Calculations with VASP 6.6.1 at the r2SCAN level are used to find the strain along [001] under uniaxial stress at which InTe (I4/mcm) has a refractive index at 589 nm of 4.50 ± 0.01. Calculations are available only at 0, +0.8, +1.6 and +2.4 %.

The search starts at 0 %, which gives 4.64.

After the first run, at a boundary setting, the value exceeded the target. The search continues on the one remaining side with +0.8 %, which yields 4.58.

Fitting a straight line to the last two results puts the target near +1.87 %. The run at +1.6 %, the closest available setting, gives 4.53.

From the last two points, a straight line predicts the target at about +2.08 %. Running at +2.4 %, the nearest available value, gives 4.49.

This value meets the target within the tolerance, and the search is finished after four runs.